The goal is a density of 5.456 g/cm³ for ScInCu2O4 (C2/m), within 0.004 g/cm³, by adjusting the strain along [001] under uniaxial stress. The runs below were done with PBEsol in SIESTA 5.4.2. Of all the settings one might want, only 0, +1, +2 and +3 % can actually be computed.

A first run at 0 % comes out at 5.483 g/cm³.

Here it helps to recall that stretching a crystal usually lowers its density. The value is currently too high, so the next run uses +1 % and gives 5.456 g/cm³.

This result is close enough to 5.456 g/cm³, and the search ends after two runs.